**Crystals that contain lithium: a search on elastic constant C44**

We look for a crystal among 14 crystals that contain lithium with an elastic constant C44 of 81.8 GPa. A deviation of up to 2.0 GPa is accepted. Each candidate is calculated separately with UPET at the PET-OMat-S level. Earlier calculations cover the volume per atom of each candidate. The values are collected in this table.

```
candidate   structure  volume per atom (Å³)
Li4MoO4          I4/m                10.630
LiAgAuSn        F-43m                18.488
Li4BrCl3         R-3m                17.982
LiCo3C          Pm-3m                10.274
Li5InP         P4/mmm                17.798
LiCrSeS           R3m                17.233
SrLi2Ga          R-3m                24.644
LiZnAsO4          I-4                13.440
Li2ScTiRh4       R-3m                14.184
LiBeP          P4/nmm                12.998
Li2P2C         I4/mmm                24.168
Li2CoCuO4       I-4m2                 8.642
Li2MnCo3O8        R3m                 9.783
Li2FeCoP2       P-4m2                13.163
```

The choice is guided by earlier results for crystals that contain lithium. They show that a larger volume per atom mostly comes with a lower elastic constant C44.

1. The first candidate is Li4BrCl3. Its elastic constant C44 comes out as 17.1 GPa.
2. Since the value is too low, we look for a smaller volume per atom. Li2MnCo3O8 has 9.783 Å³. It gives 43.9 GPa.
3. This is too low. So we pick a crystal with a smaller volume per atom: Li2CoCuO4, at 8.642 Å³. It gives 82.2 GPa.

This crystal matches the target within the tolerance. The search is done.